Question: which of 14 crystals of three elements has an effective electron mass of 0.288 mₑ, within 0.020 mₑ? We calculate the effective electron mass with LDA in GPAW, one candidate at a time.

Known minimum direct gaps of the candidates, from earlier calculations:

| candidate | structure | minimum direct gap (eV) |
|---|---|---|
| Ga2CdTe4 | I-4 | 1.1 |
| Ge2N2O | Cmc2_1 | 3.0 |
| ZnCd2I6 | P-3m1 | 1.8 |
| Ga2HgTe4 | I-4 | 0.8 |
| CsTlCl3 | Fm-3m | 1.1 |
| SrLiAs | P-6m2 | 0.8 |
| YGaP2 | P3m1 | 1.2 |
| HfSi2O6 | C222 | 5.0 |
| Al3GaSb4 | P-43m | 0.7 |
| Y2CdSe4 | spinel | 0.4 |
| Ga2AsP | P-4m2 | 1.1 |
| CaMgO2 | R-3m | 4.6 |
| BiClO | P4/nmm | 2.9 |
| TiGeO4 | Cmmm | 1.2 |

Earlier results on crystals of three elements link the two properties. Where the minimum direct gap is larger, the effective electron mass is mostly larger as well, and this guides which candidate to try.

We start with TiGeO4, which gives 0.561 mₑ. Too high, so we go to a smaller minimum direct gap: Y2CdSe4 (0.4 eV), which gives 0.131 mₑ. A linear estimate puts the required minimum direct gap at about 0.7 eV. Among the remaining crystals Al3GaSb4, at 0.7 eV, is nearest. Its result is 0.114 mₑ. Al3GaSb4 went the wrong way, against the rule of thumb. The minimum direct gap does not decide everything. We continue. Since that is too low, we pick a crystal with a larger minimum direct gap, namely Ga2CdTe4 at 1.1 eV. It gives 0.296 mₑ. That settles it. This crystal is the one looked for.